The question for Rb2SnBr6 (Fm-3m) is which biaxial strain in the (001) plane gives a band gap of 2.64 eV within 0.01 eV. Runs with GLLB-SC in GPAW settle it. Before these calculations, all structures were relaxed with a different method, r2SCAN. Runs are possible only at -2.25, -1.5, -0.75 and 0 %, so the answer is limited to these settings.

The first run, at 0 %, gives 2.81 eV.

Run one was made at the edge of the available settings. Its value was too high, which leaves settings on one side only. Setting -1.5 % comes next and gives 2.64 eV. That meets the target of 2.64 eV within the tolerance. The search ends after two runs.